### Search over biaxial strain in the (100) plane for a target volume per atom of W3Mo2N5 (Cm)

Runs with PBEsol in the unnamed plane-wave code were carried out on W3Mo2N5 (Cm) to find the biaxial strain in the (100) plane that gives a volume per atom of 9.892 Å³, within 0.010 Å³. The choice of setting is confined to -1, -0.5, 0, +0.5 and +1 %, as runs cannot be performed anywhere else.

A first run was made at 0 %, giving 10.009 Å³. Because stretching a crystal usually gives it more volume, a value that is too high indicates on which side the next setting should lie. The run is therefore made with -1 %. It gives 9.899 Å³. As the target is reached within the tolerance, the search is stopped. Two runs were made in all.